## Finding a crystal with the required change in volume per atom among point defects in crystals that contain arsenic

The change in volume per atom is to be 0.797 %, within 0.100 %, for one of 11 point defects in crystals that contain arsenic. Candidates are calculated singly with r2SCAN+D3(BJ), using the unnamed plane-wave code. For reference, earlier calculations provide the distance to the site's neighbours of every candidate:

| candidate | crystal structure | defect | mean distance to neighbours (Å) |
|---|---|---|---|
| As2S3 | P2_1/c | Te-doped, cell of 40 atoms | 2.63 |
| GaIn3AsP3 | Cm | Zn-doped, cell of 32 atoms | 2.39 |
| MgSnAsP | I2_12_12_1 | Ca-doped, cell of 40 atoms | 2.78 |
| GaAs | zinc blende | Te-doped, cell of 54 atoms | 2.76 |
| ZnGeAs2 | I-42d | Si-doped, cell of 40 atoms | 2.36 |
| Al6SbAs5 | P3m1 | Ti-doped, cell of 48 atoms | 2.51 |
| SrCuAs | P6_3/mmc | 6.25% Sn | 2.55 |
| InAs | zinc blende | W-doped, cell of 32 atoms | 2.45 |
| AlIn3BiAs3 | Amm2 | Se-doped, cell of 32 atoms | 2.69 |
| GaInAs2 | P3m1 | Cd-doped, cell of 32 atoms | 2.58 |
| GaB5As6 | Cm | Si-doped, cell of 36 atoms | 2.04 |

Earlier results for point defects in crystals that contain arsenic show that those with a larger distance to the site's neighbours mostly have a larger change in volume per atom. This guides the choice. The calculation for Te-doped As2S3, taken first, gives 1.658 %. The result is too high, so a crystal with a smaller distance to the site's neighbours comes next: Ti-doped Al6SbAs5, with a distance to the site's neighbours of 2.51 Å. It gives 0.446 %. A straight line through the last two results puts the target at a distance to the site's neighbours of about 2.54 Å. Of those left, SrCuAs with 6.25% Sn is nearest (2.55 Å) and gives 1.313 %. Result: no crystal found. On the evidence so far and the rule behind the search, the distance to the site's neighbours of the crystal sought is expected to lie between 2.51 Å and 2.55 Å. The remaining candidates all fall outside this range. For reference, the closest value was 0.446 %, obtained for Ti-doped Al6SbAs5.